This section finds the biaxial strain in the (110) plane at which the mean nearest-neighbour distance of Sr2TiNbO6 (P4/mmm) comes to 2.147 Å, within 0.002 Å, using calculations with MACE-MPA-0 in MACE. Calculations are available only at -1.2, 0, +1.2 and +2.4 %.

At +2.4 %, the first calculation gives 2.179 Å.

So far the value is too high. It is known that stretching a crystal usually moves its atoms apart, and this points to +1.2 % as the next setting. The calculation there gives 2.172 Å.

Going further in the same direction, the next run is at -1.2 %, which gives 2.147 Å.

That is close enough to the target of 2.147 Å, and the search stops here.

The runs are listed here in the order in which they were made.

<table>
<tr><th>strain (%)</th><th>mean nearest-neighbour distance (Å)</th></tr>
<tr><td>2.4</td><td>2.179</td></tr>
<tr><td>1.2</td><td>2.172</td></tr>
<tr><td>-1.2</td><td>2.147</td></tr>
</table>